The question here is which biaxial strain in the (001) plane gives SnSiO4 (Cmmm) a density of 6.074 g/cm³, within 0.010 g/cm³. It is answered by a series of r2SCAN calculations in the unnamed plane-wave code. Calculations are available only at the settings -3, -2, -1 and 0 %.

A first calculation at −3 % gives a value of 6.157 g/cm³. At this stage the value was too high. It is known that stretching a crystal usually lowers its density. The search therefore turned to −2 %, and the result was 6.080 g/cm³. Since this value is within the tolerance of the target value, no further runs are needed.